Out of 11 crystals of space group R-3c, one with a band gap of 3.8 eV is wanted, within 0.3 eV. The band gap of each candidate is calculated separately, with r2SCAN in Quantum ESPRESSO 7.5. All calculations used structures that had been relaxed beforehand with PBEsol.

Below is a table of the candidates and their known mean atomic mass.

| candidate | mean atomic mass (u) |
|---|---|
| TaCuO3 | 58.5 |
| NaNO3 | 17.0 |
| LaNiO3 | 49.1 |
| PdF3 | 40.9 |
| Sc2O3 | 27.6 |
| YF3 | 36.5 |
| CaCO3 | 20.0 |
| Al2O3 | 20.4 |
| AgNO3 | 34.0 |
| NaMoO3 | 33.4 |
| YNiO3 | 39.1 |

In earlier results for crystals of space group R-3c, the mean atomic mass and the band gap mostly move in opposite directions, so that a higher mean atomic mass tends to mean a smaller band gap. The candidates are picked with this in mind.

The search begins with NaMoO3. Its band gap is 0.0 eV. Since the value is too low, the next choice is NaNO3, with a lower mean atomic mass of 17.0 u. The result is 3.6 eV. That value is close enough to 3.8 eV, so this crystal is the one sought, found after two runs.